## Finding the strain along [001] under uniaxial stress that gives Zn4SeS3 (Pm) a chosen band gap

At which strain along [001] under uniaxial stress does Zn4SeS3 (Pm) reach a band gap of 2.84 eV, within 0.01 eV? We answer this with HSE06@PBE calculations in GPAW 26.7.0. The structures had been relaxed beforehand with r2SCAN. Only the settings -0.75, 0, +0.75 and +1.5 % are available for runs.

Starting at -0.75 %, the calculation yields 2.95 eV. Starting from an extreme setting left just one direction open once the first value proved too high. Next in line is 0 %, which yields 2.92 eV. Linearly, the last two runs point to about +2.00 %. Running at +1.5 %, the nearest available, yields 2.84 eV. That is close enough to the target of 2.84 eV, and the search stops here.